My aim in this section is to find the share of Se replaced by S at which Mg5TeSe4 (I4/m) attains a maximum zone-centre vibration frequency of 286.26 cm⁻¹, to within 3.00 cm⁻¹. The calculations were done with PET-OMAD-S, using UPET. The available data are limited to the settings 25, 50, 75 and 100 %.

The first run, at 100 %, gives 337.79 cm⁻¹.
I began at one end of the range of settings, and the result there was too high. All remaining candidates lie on the opposite side, so the second run uses 75 %. It gives 320.41 cm⁻¹.
The straight line through the previous two results meets the target near 26 %. I chose 25 % as the closest setting and obtained 287.67 cm⁻¹.
The search ends at 25 % with 287.67 cm⁻¹, within tolerance of the target, after three runs.

I summarise the runs of this section in the table below, keeping the order in which they were done.

| share replaced (%) | max. vibration at Γ (cm⁻¹) |
|---|---|
| 100 | 337.79 |
| 75 | 320.41 |
| 25 | 287.67 |